## On the strain along [001] under uniaxial stress required for a given volume per atom of ZrSnPb2O6 (P4mm)

Which strain along [001] under uniaxial stress brings the volume per atom of ZrSnPb2O6 (P4mm) to 13.87 Å³, within 0.01 Å³? Calculations with PET-OMAD-S in UPET can answer this. Calculations can only be run at the following settings: -3.6, -2.4, -1.2 and 0 %.

At 0 %, the calculation gives 14.03 Å³.

Because stretching a crystal usually gives it more volume, and the current value is too high, the appropriate next step is -2.4 %. The run there gives 13.87 Å³. That is close enough to the target of 13.87 Å³, and the search concludes after two runs.